Which of these 11 crystals of space group Cm that contain oxygen has a density of 7.401 g/cm³, within 0.200 g/cm³? The density is calculated with PBE in CP2K, one candidate at a time.

The mean atomic mass is already known for every candidate and is listed below.

| candidate | mean atomic mass (u) |
|---|---|
| Y2VAlO7 | 33.4 |
| HfCdO3 | 67.8 |
| Bi3SbPClO4 | 87.9 |
| GeSn5O6 | 63.5 |
| GaInO3 | 46.5 |
| MnH4BrClO2 | 22.9 |
| HfTiW2N4O4 | 59.5 |
| Nb2B2SO7 | 29.3 |
| TaNbW2S2O6 | 66.8 |
| Ti2Si2SN4O | 25.6 |
| MnZnO2 | 38.1 |

For crystals of space group Cm that contain oxygen, earlier results point to a rule: a higher mean atomic mass usually means a higher density. That guides the choice of candidates.

1. First up is HfCdO3. Its density comes out at 8.806 g/cm³.
2. Too high. We move to a lower mean atomic mass and try HfTiW2N4O4 (59.5 u), which gives 7.398 g/cm³.

So this is the crystal we were looking for.